Using PBEsol in GPAW, I looked for the share of Te replaced by S that brings the electron affinity of Bi4Sb2Te9 (single layer) to 4.90 eV, to within 0.04 eV. I should say that runs are possible at 0, 33.3, 55.6, 77.8 and 100 % and at nothing in between.

The first run was at 33.3 %, with a result of 4.62 eV. This is below the target, but a single run doesn't show which way to move. A second run at 55.6 % gave 4.89 eV. This result is close enough to 4.90 eV, so no further runs are needed. The search took two runs in total.